The search concerns Cu5Ir (R-3m) and asks which pressure brings its mean nearest-neighbour distance to 2.3372 Å, within 0.0020 Å. The answer is obtained from PBE calculations in SIESTA. Calculations are available only at 0, 1.5, 3 and 6 GPa.

The first run, at 0 GPa, gives 2.3712 Å. Because pressure usually brings the atoms closer together, a value that is too high points to 3 GPa as the next setting. This run gives 2.3529 Å. A straight line through the last two runs reaches the target at about 5.6 GPa. The nearest available setting lies at 6 GPa, where the result is 2.3376 Å. With this result inside the tolerance, the search is complete after three runs.